Finding the pressure that gives Ge2CO6 (C222) a chosen density

At what pressure does the density of Ge2CO6 (C222) come to 3.726 g/cm³, give or take 0.010 g/cm³? This search answers the question with PBE calculations run in CP2K 2026.2. Runs are available at 0, 2.5, 5 and 7.5 GPa and at no other settings.

We begin at 0 GPa and obtain 3.472 g/cm³. The value obtained so far is too low. Since pressure raises the density, the next run uses 5 GPa, which gives 3.638 g/cm³. The linear estimate from the last two runs is about 7.7 GPa. The nearest setting we can use is 7.5 GPa, and it gives 3.723 g/cm³. The result is close enough to the target of 3.726 g/cm³, and no further runs are needed.